The task is to pick, from 8 crystals that contain germanium, a crystal whose minimum direct gap is 0.4 eV, within 0.1 eV. The minimum direct gap is computed with PBEsol+SOC in GPAW, one candidate after another. All structures used here come from an earlier relaxation with r2SCAN.

Here is the mean atomic mass of every candidate, which is already available.

| candidate | mean atomic mass (u) |
|---|---|
| Si3Ge (P3m1) | 39.2 |
| SiGe (zinc blende) | 50.4 |
| TaIrGe (half-Heusler) | 148.6 |
| Ge2TeSe (Cm) | 88.0 |
| SiGe (I-4m2) | 50.4 |
| BeGeN2 (I-42d) | 27.4 |
| Ge2Sn2Te3Se (Cm) | 105.6 |
| MgGeN2 (I-42d) | 31.2 |

For crystals that contain germanium, earlier results show that those with a higher mean atomic mass mostly have a smaller minimum direct gap. That helps decide which candidate to try next. For the first calculation I took MgGeN2. The result is 2.7 eV. Since the result is too high, I moved to a crystal with a higher mean atomic mass, namely Ge2Sn2Te3Se (105.6 u), which gives 0.3 eV. With this result the crystal counts as a match for 0.4 eV, and no further candidates need to be checked.